The question is which of 10 crystals of space group Cm has an effective hole mass of 0.35 mₑ, within 0.02 mₑ. The effective hole mass is calculated with PBE+D4 in CP2K 2026.2, one candidate at a time. Earlier calculations give the following band gaps for the candidates:

| candidate | band gap (eV) |
|---|---|
| Al3Ga2InAs2P4 | 1.29 |
| Al3Ga2InP6 | 1.47 |
| Al6Sb2As3P | 1.21 |
| Al2GaIn2Sb5 | 0.35 |
| Al3GaInSb5 | 0.68 |
| Mg3CdSe2S2 | 2.23 |
| AlGa7As7P | 0.62 |
| Li3PSe3S | 1.93 |
| Al3SbAs2 | 0.77 |
| Zn3CdHgTe5 | 0.53 |

For crystals of space group Cm, previous results suggest that the band gap and the effective hole mass tend to rise together. So a candidate with a larger band gap is likely to have a larger effective hole mass as well.

First up is Al3SbAs2, with an effective hole mass of 0.22 mₑ.

Too low. A larger band gap should help, so Al6Sb2As3P is next, with a band gap of 1.21 eV, and it gives 0.25 mₑ.

The result is below the target, so I moved to a crystal with a larger band gap, namely Al3Ga2InP6 (1.47 eV). That gives 0.35 mₑ.

So this crystal is the one, found after three runs.